## Determination of the strain along [110] under uniaxial stress that yields a target transverse strain in CsCl (rock salt)

This section determines the strain along [110] under uniaxial stress at which the transverse strain of CsCl (rock salt) equals 0.753 % to within 0.070 %, using PBEsol calculations in Quantum ESPRESSO 7.5. The available runs are restricted to -2, -1, +1 and +2 %, and no intermediate settings can be computed.

The first run, at +1 %, gives −0.354 %. The current value is too low. It is known that a crystal that is stretched in one direction usually shrinks across it. The search therefore moves to −1 %, which yields 0.366 %.

The straight line through the two most recent results meets the target at roughly −2.1 %. At −2 %, the nearest setting that can be used, the calculation gives 0.722 %. The result is within the tolerance, so the search is complete after three runs.